I searched 12 crystals that contain zinc for a band gap of 1.22 eV, allowing 0.09 eV either way, calculating one candidate at a time with PBE in FLEUR. The geometries were relaxed with PBEsol in a separate step before I ran these calculations. Each candidate is listed below with its mean atomic mass, known in advance.

| candidate | structure | mean atomic mass (u) |
|---|---|---|
| ScZnPd | Cmcm | 72.3 |
| ZnCdSeS | I2_12_12_1 | 72.2 |
| Zn3CdSe2S2 | Cmm2 | 66.3 |
| ZnNiAg2 | P4/mmm | 85.0 |
| ZnPbSeS | R3m | 95.9 |
| ZnBeSe2 | P3m1 | 58.1 |
| ZnCdSe2 | P-4m2 | 83.9 |
| ZnCo3PdPt3 | P4mm | 116.7 |
| K4ZnAs2 | R-3m | 53.1 |
| ZnNiAuPd | F-43m | 106.9 |
| MgHf2ZnO6 | R3 | 54.3 |
| LiZnP | half-Heusler | 34.4 |

In my earlier results for crystals that contain zinc, those with a higher mean atomic mass mostly have a smaller band gap. I used this to guide the choice, but only within crystals that contain zinc.

First I calculated ZnCdSe2 and got 0.86 eV. Since the result was too low, the next candidate needed a lower mean atomic mass. I chose ScZnPd, with 72.3 u, and got 0.00 eV. Here ScZnPd went the wrong way, contrary to the rule of thumb. Clearly more than the mean atomic mass matters, and I went on from there. Since the result was too low, the next candidate needed a lower mean atomic mass. I chose K4ZnAs2, with 53.1 u, and got 0.82 eV. From a linear estimate through the last two results, the target lies near a mean atomic mass of 43.7 u. The closest remaining candidate is LiZnP, at 34.4 u. It gave 1.27 eV. That matches the target of 1.22 eV within the tolerance, which makes this crystal the one sought. The search took four runs.